Which of 11 crystals of space group P-43m that contain selenium has a minimum direct gap of 1.2 eV, within 0.1 eV? The minimum direct gap is computed one candidate at a time with PBE in VASP 6.6.1.

The formation energy of every candidate is already known from previous calculations:

\begin{tabular}{lr}
\hline
candidate & formation energy (eV/atom) \\
\hline
Na3YZnSe4 & -0.970 \\
NbCu3Se4 & -0.532 \\
NbAu3Se4 & -0.367 \\
Rb4SeS4 & -0.673 \\
Mg3ZnSe4 & -1.108 \\
Na3CaYSe4 & -1.276 \\
ZnBe3Se4 & -0.745 \\
Cd4Se3S & -0.621 \\
NbTl6AsSe8 & -0.421 \\
Cd4Te3Se & -0.490 \\
Cd4TeSe3 & -0.571 \\
\hline
\end{tabular}

The choice uses a trend from earlier results for crystals of space group P-43m that contain selenium: where the formation energy is higher, the minimum direct gap is mostly smaller.

1. The first candidate is ZnBe3Se4, with a minimum direct gap of 2.8 eV.
2. Too high. A higher formation energy should help, so NbAu3Se4 (−0.367 eV/atom) comes next and yields 1.0 eV.
3. Linear estimate: the target sits at a formation energy near −0.409 eV/atom. Of the remaining candidates, NbTl6AsSe8 (−0.421 eV/atom) is closest, giving 1.2 eV.

This crystal fits, so the search stops.